Finding the share of Zr replaced by W at which ZrO2 (P2_1/c) reaches a target lattice parameter a

Here the task is to tune the share of Zr replaced by W until the lattice parameter a of ZrO2 (P2_1/c) is 4.9920 Å, within 0.0200 Å. The runs are done with PET-MAD-S 1.6 in UPET. You can only run the calculation at the following settings: 0, 25, 50, 75 and 100 %.

At 75 %, the first calculation gives 4.8943 Å. That is too low. One run does not show which way to go, so the second run is at 50 %. It gives 4.9833 Å. We are within the tolerance now, so the search stops here after two runs.